Which of 8 crystals of space group P3m1 reaches a band gap of 1.2 eV, within 0.2 eV? We answer this with G0W0@PBE in VASP 6.6.1, calculating one candidate at a time. A prior relaxation with PBE+D3(BJ) provides the crystal structures for these calculations.

The table below lists the mean atomic mass of each candidate, which is already known.

| candidate | mean atomic mass (u) |
|---|---|
| ScAlO3 | 24.0 |
| GaB3PN3 | 21.9 |
| ScInO3 | 41.6 |
| GeSnSe2S2 | 68.9 |
| ScGaO3 | 32.5 |
| W3MoTe2Se6 | 114.7 |
| W2Mo2SeS7 | 71.9 |
| YScO3 | 36.4 |

For crystals of space group P3m1, earlier results link a higher mean atomic mass to a smaller band gap in most cases, and the choice of the next candidate follows this trend. YScO3 comes first and gives a band gap of 5.6 eV. Since the value is too high, we move to a higher mean atomic mass and calculate W3MoTe2Se6 (114.7 u), which yields 0.9 eV. Too low, so we choose W2Mo2SeS7, whose mean atomic mass is lower at 71.9 u. Its result is 1.1 eV. This crystal reaches the target of 1.2 eV within the tolerance, and the search stops.